# Finding the biaxial strain in the (0001) plane that gives MnSb (NiAs type) the wanted Fermi velocity

Calculations with VASP 6.6.1 at the PBE level are employed to determine the biaxial strain in the (0001) plane at which the Fermi velocity of MnSb (NiAs type) equals 4.013 ×10⁵ m/s within 0.040 ×10⁵ m/s. Because runs can be performed only at -2, -1, 0, +1 and +2 %, the discussion that follows is confined to these settings.

At 0 %, the initial calculation yields 4.327 ×10⁵ m/s.
Being too high, the value calls for a second run to find the direction, and at +1 % this yields 4.535 ×10⁵ m/s.
Reversing direction after a step the wrong way, the search continues at −1 % and obtains 4.094 ×10⁵ m/s.
Moving in the right direction without yet reaching the target, the search proceeds to −2 %, where the result is 3.870 ×10⁵ m/s.
The search ended without a suitable setting. The target of 4.013 ×10⁵ m/s lies between the results for −2 % and −1 %, which are neighbours among the available settings, but neither falls within the tolerance. The closer of the two is −1 %, with 4.094 ×10⁵ m/s, and a straight line between the two results reaches the target at about −1.4 %.